Biaxial strain in the (11-20) plane as a control parameter for the mean nearest-neighbour distance of CdO (wurtzite)

At which biaxial strain in the (11-20) plane does CdO (wurtzite) reach a mean nearest-neighbour distance of 2.2200 Å, within 0.0009 Å? We determine this by PET-OMat-S calculations with UPET. In this protocol, the allowed settings are fixed to -2, -1, 0, +1 and +2 %. Intermediate settings cannot be run.

At 0 %, the first calculation gives 2.2274 Å.

Known from physics: stretching a crystal usually moves its atoms apart. With the current value too high, the search moves to -2 % and obtains 2.2181 Å.

Since the results at -2 % and 0 % bracket the target, the next run is at -1 %, in between. Result: 2.2224 Å.

The target of 2.2200 Å is enclosed by the results for -2 % and -1 %, two neighbouring settings, but the tolerance is met by neither. The nearer result belongs to -2 % and is 2.2181 Å. If one joins the two results by a straight line, it crosses the target at about -1.6 %.